# Finding the share of Te replaced by Se that gives BiSbTe3 (single layer) a target lattice parameter a

At which share of Te replaced by Se does the lattice parameter a of BiSbTe3 (single layer) reach 4.33 Å, within 0.01 Å? You answer this with PBE calculations in GPAW. For this task, you pick your runs from 0, 16.7, 66.7, 83.3 and 100 % and from nothing else.

Run one uses 100 % and returns 4.12 Å. The first value is too low, and the setting behind it already lies at the edge of the range. The remaining candidates all lie on one side, and 66.7 % comes next. It yields 4.19 Å. A straight line through the two latest points meets the target at roughly 0 %. At 0 %, the nearest setting, the result is 4.36 Å. The last two runs, joined by a straight line, suggest about 12 %. The closest available choice is 16.7 %, and it yields 4.33 Å. That meets the target within the tolerance. The search ends here, after four runs.